**Search for a target degree of spin polarisation near the Fermi level in a set of crystals of four elements**

Which of 8 crystals of four elements has a degree of spin polarisation near the Fermi level of 41.0 %, within 2.0 %? The degree of spin polarisation near the Fermi level is calculated for one candidate at a time with PBEsol in GPAW 26.7.0 with local orbitals. Each candidate is listed below together with its known mean atomic mass.

| candidate | mean atomic mass (u) |
|---|---|
| RuGePb2O6 (I4/m) | 68 |
| Fe2BiAsO6 (R3) | 49 |
| MnHgSeS (P3m1) | 92 |
| CoRuBi2O6 (C2/m) | 67 |
| Sr2CdMoS6 (I4/m) | 58 |
| NbFeCo3Cu3 (P-4m2) | 65 |
| CoCu2SnS4 (I-42m) | 54 |
| Fe2BiPO6 (R3m) | 45 |

Previous calculations on crystals of four elements show that a lower degree of spin polarisation near the Fermi level is mostly found together with a higher mean atomic mass. The next candidate is chosen with this in mind. CoRuBi2O6 is calculated first. Its degree of spin polarisation near the Fermi level is 4.0 %. The result is too low, so a crystal with a lower mean atomic mass is taken next: CoCu2SnS4, with a mean atomic mass of 54 u. It gives 44.0 %. A linear estimate places the target at a mean atomic mass of about 55 u. The closest remaining choice, Sr2CdMoS6 with 58 u, returns 40.6 %. This is the crystal that was sought, and the search ends here.